## Screening crystals that contain yttrium for a chosen value of longitudinal speed of sound

Among 12 crystals that contain yttrium, we look for one whose longitudinal speed of sound is 2.94 km/s, allowing 0.20 km/s. Each candidate's longitudinal speed of sound is calculated in turn using PET-OMAD-S in UPET. For reference, the table lists the mean nearest-neighbour distance of each candidate, taken from earlier calculations.

| candidate | structure | mean nearest-neighbour distance (Å) |
|---|---|---|
| YGaN2 | P-4m2 | 2.06 |
| YAlN2 | Ima2 | 2.00 |
| YIn4N5 | I4/m | 2.28 |
| LaYRu6B4 | P6/mmm | 2.31 |
| YSc2AlN4 | Cmme | 2.20 |
| K3La2YTe6 | C2/m | 3.20 |
| YTe | WC type | 3.07 |
| Lu2YB6 | R-3m | 2.10 |
| YTaGa3Ag3 | P-4m2 | 2.84 |
| YMg2PC | P4mm | 2.30 |
| Y3Sc4N7 | Cm | 2.26 |
| Cs2NaYF6 | Fm-3m | 2.39 |

To decide which candidate to try, we rely on earlier results for crystals that contain yttrium, in which those with a larger mean nearest-neighbour distance mostly have a lower longitudinal speed of sound.

We start with YTaGa3Ag3 and obtain a longitudinal speed of sound of 4.05 km/s.

The value is too high. A larger mean nearest-neighbour distance should help, so we take YTe, whose mean nearest-neighbour distance is 3.07 Å, and obtain 4.34 km/s.

With YTe, the value moved away from the target instead of towards it, which shows that the mean nearest-neighbour distance is not the only factor. We continue the search. Since the result is above the target, we turn to a crystal with a larger mean nearest-neighbour distance, namely K3La2YTe6 (3.20 Å). It gives 2.98 km/s.

We have therefore found the crystal in question and can stop here.